### Finding the pressure that gives Mg2Si (antifluorite) a chosen density

For Mg2Si (antifluorite), we look for the pressure that gives a density of 2.04 g/cm³ (within 0.01 g/cm³). Calculations with SCAN in GPAW 26.7.0 will tell us. Our choice is limited to 0, 1.5, 3 and 4.5 GPa. Any other setting is outside what we can compute.

The first run is at 0 GPa. It gives 2.01 g/cm³.
So far the value is too low. Since pressure raises the density, the search moves to 3 GPa. That run gives 2.11 g/cm³.
Fit a straight line to the last two points. The target falls at roughly 0.9 GPa. So we run at 1.5 GPa, the nearest setting. We get 2.06 g/cm³.
So the available settings are not fine enough. The target of 2.04 g/cm³ falls between the results for 0 GPa and 1.5 GPa, two neighbours, and both miss. The closer result is for 1.5 GPa: 2.06 g/cm³. A linear estimate places the target at about 0.9 GPa.